Here the pressure is varied until the calculated mean nearest-neighbour distance of Pd6Si2Ge (P-6) lies within 0.001 Å of 2.476 Å. All runs use SevenNet-0 in SevenNet. Runs are possible only at the following settings: 0, 3, 6 and 9 GPa.

Starting at 0 GPa, the workflow obtains 2.501 Å.
It is known that pressure usually brings the atoms closer together. With the value so far too high, the workflow continues on the side this indicates and calculates 6 GPa, which yields 2.485 Å.
A straight line through the last two runs reaches the target at about 9.4 GPa. The nearest available setting is 9 GPa, which gives 2.476 Å.
This result lies within the tolerance around the target of 2.476 Å, so the search stops here after three runs.